Target: a minimum direct gap of 6.034 eV for SiO2 (P3_221), within 0.006 eV, reached by adjusting the biaxial strain in the (0001) plane. Each run is a PBEsol calculation in VASP. Only the settings -2, -1, 0, +1 and +2 % can be used for runs.

A first run at 0 % gives 5.991 eV. This lies below the target. For a second point, the run at +2 % gives 5.924 eV. A linear estimate from the last two runs puts the target near -1.3 %. The closest setting available is -1 %, which gives 6.023 eV. The direction was right, the step too short. The next run, at -2 %, gives 6.052 eV. A target of 6.034 eV falls between the results of the adjacent settings -2 % and -1 %. Both miss the tolerance. The best available is -1 %, at 6.023 eV. The target is reached at about -1.4 % on a straight line between the two results.

The table below lists the runs described above, in the sequence in which they were performed.

```json
[
  {"strain (%)": 0, "minimum direct gap (eV)": 5.991},
  {"strain (%)": 2, "minimum direct gap (eV)": 5.924},
  {"strain (%)": -1, "minimum direct gap (eV)": 6.023},
  {"strain (%)": -2, "minimum direct gap (eV)": 6.052}
]
```